### Exercise: tuning the volume per atom of SiGe4Sn3 (P3m1) through the biaxial strain in the (11-20) plane

Our target is a volume per atom of 26.69 Å³ for SiGe4Sn3 (P3m1), with a tolerance of 0.04 Å³. The quantity to vary is the biaxial strain in the (11-20) plane. Calculations are done with GFN1-xTB in tblite. The calculations are limited to the settings -3.6, -2.4, -1.2 and 0 %.

At 0 %, the calculation gives 27.03 Å³. We have a value that is too high. It is known that stretching a crystal usually gives it more volume. That points the search toward -1.2 %. With -1.2 % we obtain 26.71 Å³. The value matches the target within the tolerance. The search is complete after two runs.